# Adjusting strain along [100] under uniaxial stress to reach a chosen volume per atom in Ni2Pd2SiGe3 (Pm)

Aim: find the strain along [100] under uniaxial stress at which the volume per atom of Ni2Pd2SiGe3 (Pm) reaches 14.164 Å³, within 0.010 Å³. Calculations with PBEsol in the unnamed plane-wave code answer this. Only the settings -1.5, 0, +1.5 and +3 % can be computed.

Start at 0 %. The run gives 14.194 Å³.

Result so far: too high. From physics, stretching a crystal usually gives it more volume. The search therefore continues with -1.5 %, which gives 14.144 Å³.

The target 14.164 Å³ falls between two neighbouring settings, -1.5 % and 0 %. Neither result is within the tolerance. The search stops here. The nearest result comes from -1.5 % and is 14.144 Å³. Interpolating linearly, the target would be reached at about -0.9 %.